Finding the strain along [100] under uniaxial stress that sets the mean nearest-neighbour distance of Zn2SiGeN4 (P2_1)

For Zn2SiGeN4 (P2_1), the strain along [100] under uniaxial stress is changed until the mean nearest-neighbour distance is 1.854 Å, within 0.001 Å. All runs are done with PBE in VASP 6.6.1. Only the values -3, -2, -1 and 0 % can be sampled in the calculations.

The starting point is 0 %. It gives 1.856 Å. The last value was too high. It is known that stretching a crystal usually moves its atoms apart. This points to -2 % as the next setting. The run gave 1.851 Å. The last two runs, joined by a straight line, point to about -0.8 %. At -1 %, the nearest available setting, the result is 1.854 Å. This is within the tolerance of the target. The search ends here.

All runs described above are listed below in the order they were made.

| strain (%) | mean nearest-neighbour distance (Å) |
|---|---|
| 0 | 1.856 |
| -2 | 1.851 |
| -1 | 1.854 |